At what share of Zr replaced by Sn does the lattice parameter a of ZrS2 (CdI2 type) equal 3.663 Å to within 0.002 Å? This is determined by PBE+D3(BJ) calculations in the unnamed code. The set of permitted settings is restricted to 0, 25, 50, 75 and 100 %.

The first run, at 0 %, gives 3.635 Å.

With 25 %, the next run gives 3.658 Å. This setting was chosen because the first run, made at the outermost available setting, gave a value below the target, which leaves settings on one side only.

The last step fell short of the target. A run further along, at 50 %, yields 3.664 Å.

With this result the target of 3.663 Å is reached within the tolerance, and the search stops.

Exact 3.663 Å: about 45.8 %, by interpolation between runs.